The mean nearest-neighbour distance of TaNbMo2S8 (Pm) versus the strain along [010] under uniaxial stress, and where it meets the target

Here the goal is a mean nearest-neighbour distance of 2.4135 Å for TaNbMo2S8 (Pm), within 0.0005 Å, and the setting to vary is strain along [010] under uniaxial stress. All runs use r2SCAN+D3(BJ) in VASP. Keep in mind that calculations could only be done for -3.6, -2.4, -1.2 and 0 %.

First try: -3.6 %, which gives 2.4091 Å. Here the physics helps: stretching a crystal usually moves its atoms apart. With the current value too low, the search moves to -2.4 %, giving 2.4137 Å. With that, the target is met within tolerance and no further runs are needed.